We search 10 films that contain yttrium for one with a surface energy of 1.7 J/m², within 0.1 J/m². One candidate at a time is calculated with LDA in the unnamed plane-wave code. From earlier calculations, the mean nearest-neighbour distance of every candidate is already known:

| candidate | crystal structure | film | mean nearest-neighbour distance (Å) |
|---|---|---|---|
| YBiTeO2(100) | I4mm | 3.9 Å | 2.2879 |
| YTaC2(11-20) | R-3m | 6.5 Å | 2.1268 |
| YIr2Si2(100) | I4/mmm | 6.0 Å | 2.4673 |
| La2YScO6(010) | Cm | 5.6 Å | 2.1281 |
| NaYAsBr(11-20) | R3m | 8.2 Å | 2.7451 |
| Y2ScInN4(11-20) | R-3m | 8.3 Å | 2.1992 |
| YSc2In2N5(010) | Imm2 | 9.2 Å | 2.2319 |
| LaYO3(001) | C2/m | 17.2 Å | 2.2497 |
| Y4Te4SeS(100) | Imm2 | 6.7 Å | 2.7747 |
| YP(001) | rock salt | 8.4 Å | 2.7408 |

Earlier results for films that contain yttrium show that those with a larger mean nearest-neighbour distance mostly have a lower surface energy. This rule guides the choice of the next candidate. First, YIr2Si2(100) is calculated. The result is a surface energy of 2.4 J/m². To lower the result, we choose a larger mean nearest-neighbour distance. The candidate NaYAsBr(11-20) (2.7451 Å) gives 0.8 J/m². To raise the result, we choose a smaller mean nearest-neighbour distance. The candidate YP(001) (2.7408 Å) gives 0.9 J/m². The search stops after three runs without a result. According to the results so far and the guiding rule, the mean nearest-neighbour distance of the wanted crystal should lie between 2.4673 Å and 2.7408 Å. No candidate left untried lies within this interval. The closest value came from YIr2Si2(100): 2.4 J/m².